The task is to find the strain along [010] under uniaxial stress at which GeSn3O8 (P2) has a minimum direct gap of 1.25 eV, within 0.01 eV. The calculations are carried out with PBEsol in GPAW 26.7.0. The set of available settings is limited to -1, 0, +1 and +2 %.

Starting at 0 %, we obtain 1.29 eV. That value is too high, but a single run does not show in which direction to move. A second run at -1 % gives 1.31 eV. A linear estimate from the last two runs puts the target at about +2.0 %. The nearest setting we can use is +2 %, giving 1.21 eV. A straight line through the last two runs reaches the target at about +0.8 %. The nearest available setting is +1 %, which gives 1.26 eV. This is within the tolerance, so the search stops here.

Below is a summary of all the runs, kept in the order in which they were made.

\begin{tabular}{lr}
\hline
strain (\%) & minimum direct gap (eV) \\
\hline
0 & 1.29 \\
-1 & 1.31 \\
2 & 1.21 \\
1 & 1.26 \\
\hline
\end{tabular}